Among 15 crystals that contain palladium, one with a density of 13.3 g/cm³ ± 0.3 g/cm³ is sought. Each candidate is calculated in turn, using MACE-MPA-0 in MACE. The table lists the mean atomic mass of each candidate, known beforehand.

```
candidate      structure  mean atomic mass (u)
NiPd3Pt4Si8           Pm                    86
MnFeNi5Pd           Amm2                    64
PdO2            I4_1/amd                    46
Ni3PdGe4              Cc                    72
MnFePd5Pt           Pmmm                   105
Pd4Mo               I4/m                   104
TiPdPt2             P4mm                   136
Ni2Pd3PtSi3         Amm2                    80
NiPd2Pt              R3m                   117
MnCo5Pd2          I4/mmm                    70
AgPd2Sn           P4/mmm                   110
CuPdIr4           P4/mmm                   156
FeCoNi2Pd2Pt2       Pmmm                   104
Ni2PdPtSi2Ge2         Pm                    78
Ni2Pd4Si3           Amm2                    70
```

Among crystals that contain palladium, a higher mean atomic mass mostly goes with a higher density, according to earlier results. The search uses this.

1. The first candidate is MnFePd5Pt, with a density of 11.5 g/cm³.
2. Below target. NiPd2Pt, whose mean atomic mass is higher at 117 u, gives 13.4 g/cm³.

With a target of 13.3 g/cm³, this crystal meets the criterion, and no further crystals are needed.